The task was to determine at which pressure Al2GaInSbAs3 (Pm) has a lattice parameter b of 4.147 Å to within 0.004 Å. I answered it with PBEsol runs in GPAW 26.7.0. In this setup, runs are possible only at 0, 1, 2 and 3 GPa.

At 0 GPa, the first result was 4.157 Å.

At this point the result is too high. I know that pressure usually shortens the lattice parameters, so the next setting to try is 1 GPa. It gave 4.135 Å.

I found no setting that gives 4.147 Å within the tolerance. The settings 0 GPa and 1 GPa are adjacent, and their results lie on either side of the target without reaching it. Of the two, 0 GPa comes closest with 4.157 Å. Interpolating linearly, the target would be reached at about 0.5 GPa.